This search looked for the thickness of a film with (10-10) faces that brought the minimum direct gap of InN (wurtzite) to 0.29 eV, with a tolerance of 0.02 eV, using r2SCAN+D3(BJ)-ATM in the unnamed code. Calculations could be carried out only at 6.1, 9.2, 12.3 and 15.3 Å.

Starting at 12.3 Å, the calculated value was 0.34 eV. The result was too high. With only one point, the direction was unknown, so 9.2 Å was tried next, and it gave 0.46 eV. The previous step moved away from the target, so the search turned to 15.3 Å, on the other side. This gave 0.28 eV. The tolerance was met at this point, and the search ended.